### Search among crystals of space group P6_3/mmc that contain carbon for a crystal with a prescribed volume per atom

Among 11 crystals of space group P6_3/mmc that contain carbon, we searched for one with a volume per atom of 12.4 Å³, within 0.2 Å³, calculating one candidate at a time with the unnamed code at the r2SCAN level. Each candidate's mean atomic mass, known in advance, is listed below.

```
candidate,mean atomic mass (u)
SiGe3C2,45.0
Ta4SiC3,98.5
Zr2TlC,99.7
V2GeC,46.6
Zr2GaC,66.0
Ir2CS,107.1
Ta2AlC,100.2
Ti2CS,35.0
TiNb2AlC2,47.4
Hf3C2,111.9
GaMo2C,68.4
```

Among crystals of space group P6_3/mmc that contain carbon, a higher mean atomic mass has mostly gone with a larger volume per atom in earlier results, and the choice of candidates is guided by this. Calculated first, SiGe3C2 has a volume per atom of 12.8 Å³. Being too high, this led us to a candidate with a lower mean atomic mass, namely Ti2CS (35.0 u), for which the calculation gives 12.5 Å³. As this value agrees with 12.4 Å³ within the tolerance, this is the crystal sought, and the search ends here.